## The search for a given elastic constant C11 among crystals of space group P3m1 that contain nitrogen

This section searches 13 crystals of space group P3m1 that contain nitrogen for one whose elastic constant C11 equals 348.88 GPa, allowing a deviation of 20.00 GPa. Each candidate is calculated separately in MACE with MACE-MPA-0. The formation energy of each candidate is known from earlier calculations and is listed in the following table.

| candidate | formation energy (eV/atom) |
|---|---|
| Ta3Nb3V2N8 | −1.01 |
| TiCrMoN3 | −0.82 |
| In6As3P2N | −0.10 |
| MgSnN2 | −0.30 |
| YScGaN3 | −1.18 |
| Zr2NbW3N6 | −0.71 |
| Ga6As3P2N | −0.26 |
| Al6As3P2N | −0.52 |
| ZrNb2WN4 | −0.99 |
| AlGa2SbAs2N2 | −0.13 |
| NbCrN2 | −0.63 |
| TiNb4CN4 | −0.95 |
| TaV2CN2 | −0.67 |

For crystals of space group P3m1 that contain nitrogen, previous results suggest that the formation energy and the elastic constant C11 tend to move in opposite directions: those with a higher formation energy mostly have a lower elastic constant C11. This serves as a guide in the present search.

The calculation for ZrNb2WN4, taken first, gives 461.73 GPa. The result is above the target, which points to a crystal with a higher formation energy. For Zr2NbW3N6, with a formation energy of −0.71 eV/atom, the value obtained is 355.35 GPa. With this result, the crystal sought has been found, the target of 348.88 GPa having been met after two runs.